K3S2O (P3): in-plane stress as a function of biaxial strain in the (0001) plane

Which biaxial strain in the (0001) plane gives K3S2O (P3) an in-plane stress of 0.28 GPa? The tolerance is 0.06 GPa. Runs with PBE in VASP settle this. Only the settings -1.6, -0.8, +0.8 and +1.6 % are available for runs.

The search starts at -0.8 %. The value there is -0.32 GPa.
The result up to now is too low. The relevant fact is that more stretching needs more tensile stress. This points toward +1.6 %. At +1.6 % the value is 0.60 GPa.
A straight line through the two latest points reaches the target at roughly +0.77 %. The setting +0.8 % comes closest. The run there gives 0.30 GPa.
The result matches the target of 0.28 GPa within the tolerance. The search stops after three runs.